Target: a band gap of 6.98 eV (within 0.01 eV) for NaYF4 (R-3m). The pressure is varied and each setting is calculated with LDA in FLEUR. The entries for this crystal cover 0, 2.5, 5 and 7.5 GPa and no other settings.

The first run, at 2.5 GPa, gives 6.89 eV. The value lies below the target, and a probe at 5 GPa follows to find the direction. It returns 6.98 eV. The result lies within the tolerance, and the search stops here.